**Finding the share of Sb replaced by Bi that gives InSb (zinc blende) a chosen lattice parameter a**

Calculations with LDA in CP2K are used to find the share of Sb replaced by Bi at which InSb (zinc blende) has a lattice parameter a of 6.465 Å. A deviation of up to 0.009 Å is accepted. A run can be set up at 0, 25, 50, 75 and 100 %, but not at any other setting.

The first run, at 75 %, gives 6.595 Å.

This is above the target, and one run cannot tell which way to move. A second run at 25 % gives 6.506 Å.

A linear estimate from the last two runs points to about 2 %. The closest setting on offer is 0 %. It gives 6.463 Å.

That meets the target within the tolerance, so the search finishes with three runs.

The table below lists every run described above, in the order in which it was made.

| share replaced (%) | a (Å) |
|---|---|
| 75 | 6.595 |
| 25 | 6.506 |
| 0 | 6.463 |